Adjusting the biaxial strain in the (001) plane to obtain a target mean nearest-neighbour distance for ZrSi2GeO8 (C2/m)

The aim was to find the biaxial strain in the (001) plane at which the mean nearest-neighbour distance of ZrSi2GeO8 (C2/m) reached 1.8362 Å within 0.0006 Å. This was determined from r2SCAN calculations in GPAW. The grid of settings comprised 0, +0.8, +1.6 and +2.4 % only.

At 0 %, the initial calculation yielded 1.8277 Å. Because stretching a crystal usually moves its atoms apart, and the result up to that point was too low, +0.8 % was chosen next. It gave 1.8317 Å. According to a linear estimate based on the last two runs, the target lay at about +1.70 %. The next run was therefore made at +1.6 %, giving 1.8360 Å. With this result inside the tolerance, the search ended.